Matching a target density in LuNbO4 (P-4m2) by varying the pressure

The task is set for LuNbO4 (P-4m2). At which pressure does its density come to 8.53 g/cm³, within 0.04 g/cm³? Calculations with PBEsol in the unnamed code are used to answer this. Calculations can be carried out at 0, 5, 10 and 20 GPa, and at no other settings.

At 0 GPa, a first value of 8.32 g/cm³ is obtained.

5 GPa is chosen next. The reason is that the current value is too low and pressure raises the density. The run at 5 GPa gives 8.54 g/cm³.

The tolerance is met, so no further runs are needed.